## On the choice of biaxial strain in the (001) plane for a given density of Si3Ge5 (Cm)

At what biaxial strain in the (001) plane does Si3Ge5 (Cm) attain a density of 4.244 g/cm³, to within 0.009 g/cm³? Calculations with Tersoff in LAMMPS 22 Jul 2025 are used to answer this. Calculations are available only at the following settings: 0, +1, +2 and +3 %.

The first run, at 0 %, gives 4.298 g/cm³. The result up to this point is too high. Given that stretching a crystal usually lowers its density, the setting +1 % is examined next. It gives 4.239 g/cm³.

This agrees with the target of 4.244 g/cm³ within the tolerance, and the search ends after two runs. Interpolated between the runs, the setting that gives exactly 4.244 g/cm³ lies near +0.92 %.